Among 13 crystals of four elements, one was sought whose mean nearest-neighbour distance came to 2.5024 Å, to within 0.0300 Å. The candidates were calculated one by one with PET-OMat-S, using UPET. The mean atomic mass of each candidate was already known and is listed in the following table.

\begin{tabular}{lrr}
\hline
candidate & structure & mean atomic mass (u) \\
\hline
YbZrWO6 & P4mm & 60.5 \\
Al2In6AsN7 & Cm & 57.2 \\
LiAg2BN2 & I4/mmm & 43.6 \\
MnGa2SiO6 & P-6m2 & 31.8 \\
SrCaAl7Ge & P4mm & 38.9 \\
LiIn2AgS4 & I-4 & 59.1 \\
Ta2NbMoP4 & P3m1 & 84.3 \\
Cs2TlFeF6 & Fm-3m & 64.0 \\
Al5InAs2N4 & Cm & 38.0 \\
BaSrP4O12 & P2/m & 30.0 \\
CrMoCN & R3m & 43.5 \\
MgGa2Se2S2 & C2 & 55.1 \\
PbSb2As2O9 & I4/mmm & 53.2 \\
\hline
\end{tabular}

The selection was guided by earlier results for crystals of four elements, in which the mean nearest-neighbour distance was mostly larger where the mean atomic mass was higher.

The first candidate was MgGa2Se2S2, whose mean nearest-neighbour distance came out at 2.3766 Å.

As the value was below the target, YbZrWO6 was calculated next, having a higher mean atomic mass, 60.5 u. It gave 2.0501 Å.

The calculation for YbZrWO6 went against the rule of thumb and led away from the target. Evidently more than the mean atomic mass mattered. The search went on. Since the result was too low, the search moved to Ta2NbMoP4, a crystal with a higher mean atomic mass of 84.3 u. Its value was 2.5167 Å.

This crystal was therefore the one sought, and the search ended after three runs.